Selection by change in volume per atom among point defects in crystals that contain molybdenum

Among 11 point defects in crystals that contain molybdenum, one with a change in volume per atom of 2.12 %, within 0.20 %, is sought. Candidates are calculated one at a time with PBE+D3(BJ) in VASP 6.6.1.

Values of distance to the site's neighbours for the candidates, taken from earlier calculations:

```
candidate   crystal structure                      defect  mean distance to neighbours (Å)
MoSeS                   P-6m2                     12.5% N                           2.0151
W2Mo2Se5S3               P3m1  Sb-doped, cell of 36 atoms                           2.7146
ZrMoS4                  P-6m2                      25% Nb                           2.4817
NbMoSe4                 P-6m2  Te-doped, cell of 24 atoms                           2.7692
TiMoSe2S2                P3m1  Bi-doped, cell of 24 atoms                           2.7434
WMoSe4                  P-3m1  Bi-doped, cell of 36 atoms                           2.8810
VMoSeS3                  P3m1  Fe-doped, cell of 24 atoms                           2.2914
TiMoS4                  P-6m2   I-doped, cell of 24 atoms                           2.7379
WMoSe3S                Pmn2_1                     8.33% P                           2.4190
Mo4Se3S5                   Cm                      25% Sc                           2.5564
VMoSe2S2                P-6m2                    12.5% Cl                           2.4426
```

For point defects in crystals that contain molybdenum, earlier results link a larger distance to the site's neighbours mostly to a larger change in volume per atom. The search uses this to choose candidates.

1. The search starts with Fe-doped VMoSeS3, whose change in volume per atom comes out as -1.34 %.
2. Since the value is too low, the search moves to a larger distance to the site's neighbours: Sb-doped W2Mo2Se5S3 (2.7146 Å), giving 2.09 %.

The value falls inside the tolerance, so the search stops with this crystal.